At what biaxial strain in the (0001) plane does the mean nearest-neighbour distance of Re3MoTe4S4 (R3m) come to 2.515 Å, within 0.002 Å? The runs below, done with PBE in VASP 6.6.1, answer this. I should say that runs are possible at -3, -1.5, 0, +1.5 and +3 % and at nothing in between.

Starting at 0 %, the result was 2.508 Å.

The value so far is too low. Since stretching a crystal usually moves its atoms apart, the next setting belongs on the side that corrects this, so I tried +3 %, which gives 2.523 Å.

A linear estimate from the last two runs gives about +1.4 %. The next run was therefore at +1.5 %, the nearest available setting, with a result of 2.515 Å.

With 2.515 Å at +1.5 %, the target is met. In all, this took three runs.